## Finding the biaxial strain in the (001) plane that gives SrVO3 (cubic perovskite) the wanted strain normal to the plane

We're searching for the biaxial strain in the (001) plane that gives SrVO3 (cubic perovskite) a strain normal to the plane of 1.09 %, plus or minus 0.10 %, by running PET-OMat-S in UPET 0.3.1 at several settings. The set of possible runs is limited to -1, -0.5, +0.5 and +1 %.

At +1 %, the first calculation comes out at −1.13 %.

The current value is too low. It is known that a crystal that is stretched in a plane usually gets thinner across it. Following that, the next setting is −0.5 %, with a result of 0.53 %.

If we draw a straight line through the last two runs, it reaches the target at about −1.01 %. The nearest setting we can use is −1 %, and that gives 1.14 %.

This result is within the tolerance, which ends the search.